We search 13 crystals that contain arsenic for an elastic constant C12 of 64 GPa, allowing a tolerance of 2 GPa. Each candidate is treated individually with UPET 0.3.1 at the PET-OMAD-S level.

The following table gives the mean nearest-neighbour distance of the candidates, taken from previous calculations.

| candidate | structure | mean nearest-neighbour distance (Å) |
|---|---|---|
| AlIn4AsP4 | R3m | 2.5001 |
| GaInAsP | R3m | 2.4265 |
| BaHg2AsP | P4mm | 2.7760 |
| CaMg2BiAs | P3m1 | 2.8162 |
| In5Sb2As3 | I-4m2 | 2.7000 |
| MgPbAs2 | P3m1 | 2.6263 |
| MgHfAs2 | R-3m | 2.7100 |
| Al2InAs2N | I-4m2 | 2.2552 |
| Al2AsP | I-42d | 2.3937 |
| Zn2AsH | P4/mmm | 2.1434 |
| Ga4SbAs2P | R3m | 2.4408 |
| Nb6WAs5C2 | P3m1 | 2.4556 |
| Al6GaBAs8 | P-42m | 2.3482 |

The choice of the next candidate is informed by earlier results for crystals that contain arsenic, in which the elastic constant C12 tends to be lower where the mean nearest-neighbour distance is larger.

For the first candidate, In5Sb2As3, the calculation yields 23 GPa.

With the result too low, Al6GaBAs8 is selected for its smaller mean nearest-neighbour distance (2.3482 Å). Its calculated value is 55 GPa.

From a straight line through the last two results, a mean nearest-neighbour distance of about 2.2493 Å is expected to meet the target. The remaining candidate nearest to this is Al2InAs2N, at 2.2552 Å, giving 63 GPa.

Accordingly, this is the crystal in question, and the search ends here.